Among 11 crystals that contain silicon, we look for a Debye temperature of 384.95 K, within 20.00 K. Calculations with MACE-MPA-0 in MACE handle one candidate at a time. Each candidate's volume per atom is already known from past calculations. The table gathers them in one place.

| candidate | volume per atom (Å³) |
|---|---|
| Mg4TiSiO8 (F-43m) | 10.319 |
| Hf2SiN4 (spinel) | 11.550 |
| WSiGe (Cm) | 14.391 |
| Mg4SiGe3N8 (P1) | 12.562 |
| Ni2Pt2SiGe3 (Pm) | 14.962 |
| SiGeSnPb2C3 (Pmm2) | 18.635 |
| Si3SnO8 (P2) | 8.931 |
| Si5Ge3 (P-43m) | 21.381 |
| SiGe7 (P-43m) | 22.884 |
| Pt6SiGe3 (C2/m) | 16.074 |
| SiGeO4 (F-43m) | 19.183 |

The choice of candidates draws on a trend seen in crystals that contain silicon. There, a larger volume per atom mostly goes with a lower Debye temperature.

First up is WSiGe, with a result of 517.06 K. The result is too high. The next pick is Pt6SiGe3, with a larger volume per atom of 16.074 Å³. It returns 255.10 K. A straight line through the last two results puts the target at a volume per atom of about 15.240 Å³. Of the candidates left, Ni2Pt2SiGe3 comes nearest, at 14.962 Å³. It gives 299.82 K. Here the search comes to an end. The results and the guiding rule suggest that the volume per atom of the wanted crystal lies between 14.391 Å³ and 14.962 Å³. Every untried candidate lies outside that range. The best result, 299.82 K, belonged to Ni2Pt2SiGe3. That closes the search after three runs.